Which of the 11 crystals of space group P-3m1 reaches a mean nearest-neighbour distance of 2.16 Å, within 0.02 Å, follows from calculations with r2SCAN in the unnamed plane-wave code, run for one candidate at a time. The candidates and their known mean atomic masses are as follows.

| candidate | mean atomic mass (u) |
|---|---|
| Ga3Ni2 | 65.31 |
| Ga3Cu2 | 67.25 |
| CuRh | 83.23 |
| Ir3Si2 | 126.57 |
| Ba3Nb2ZnO9 | 53.81 |
| LaSc2BiO6 | 53.38 |
| CoCu2Ag3Sn6 | 101.82 |
| Pt2Si3 | 94.88 |
| Ba2Ti3PbO9 | 51.30 |
| Zr3C2 | 59.54 |
| LaGa2N3 | 53.40 |

Among crystals of space group P-3m1, a higher mean atomic mass mostly goes with a larger mean nearest-neighbour distance, according to earlier results. The search uses this to choose candidates.

Ir3Si2 comes first and gives 2.41 Å.

The result exceeds the target. The search moves to a lower mean atomic mass and takes Pt2Si3 (94.88 u), which gives 2.46 Å.

Contrary to the rule of thumb, the value for Pt2Si3 lies further from the target, so other factors besides the mean atomic mass play a part. Since the value lies above the target, the search picks LaGa2N3, whose mean atomic mass of 53.40 u is lower. It gives 2.25 Å.

That is too high, so the next candidate has a lower mean atomic mass: Ba2Ti3PbO9, with a mean atomic mass of 51.30 u. It gives 2.15 Å.

The search ends here, after four runs, with this crystal as the answer.